Selecting one of the films with (110) faces by its maximum atomic spin moment

The maximum atomic spin moment of 12 films with (110) faces is not yet known. One with 1.94 μB, within 0.10 μB, is wanted. They are calculated one at a time with PBEsol in Quantum ESPRESSO.

The density of states near the Fermi level of each candidate is known from earlier calculations. The table lists it.

```
candidate       crystal structure                     film  DOS within 0.2 eV of the Fermi level (states/eV per atom)
Fe2CoNi(110)                 Pmmm                    8.1 Å                                                       1.04
Fe2CoAu(110)                 Pmmm                    6.4 Å                                                       1.16
AlCoCuW(110)                 P4mm                    5.9 Å                                                       1.03
Al5Fe2Ni7(110)                  –  14 Å, Fe at the surface                                                       0.64
Fe2Ni(110)                   Cmme                    3.5 Å                                                       1.04
InCo(110)               CsCl type                    4.3 Å                                                       1.70
Ti2Co3Pt(110)                   –  12 Å, Pt at the surface                                                       0.88
MnAu2(110)                 I4/mmm                    7.1 Å                                                       0.53
MnAu4(110)                   I4/m                    9.1 Å                                                       0.39
Mn3Si(110)                  Fm-3m                    7.9 Å                                                       1.12
Co3Pd(110)                   Pmmm                    4.1 Å                                                       1.05
NbZn2Fe(110)               P4/mmm                    3.9 Å                                                       0.57
```

Earlier results for films with (110) faces show that a higher density of states near the Fermi level mostly goes with a smaller maximum atomic spin moment. This guides the choice among the candidates. First comes MnAu4(110), with a maximum atomic spin moment of 3.98 μB. The result is above the target, so a crystal with a higher density of states near the Fermi level comes next. This is Mn3Si(110), with 1.12 states/eV per atom. Its result is 1.87 μB. This is the crystal sought. The search took two runs.